At which strain along [100] under uniaxial stress does the volume per atom of ThGeO4 (I4_1/amd) reach 14.141 Å³, within 0.010 Å³? We answer this with calculations using r2SCAN in the unnamed plane-wave code. Runs are available at -3, -2, -1 and 0 % and at no other settings.

We start at 0 % and get 14.391 Å³. The result is too high, and stretching a crystal usually gives it more volume. Following that, we choose -1 % for the next run and obtain 14.306 Å³. The straight line through our last two points crosses the target near -2.9 %. Running at -3 %, the closest setting, gives 14.143 Å³. This result is close enough to the target, so the search stops after three runs.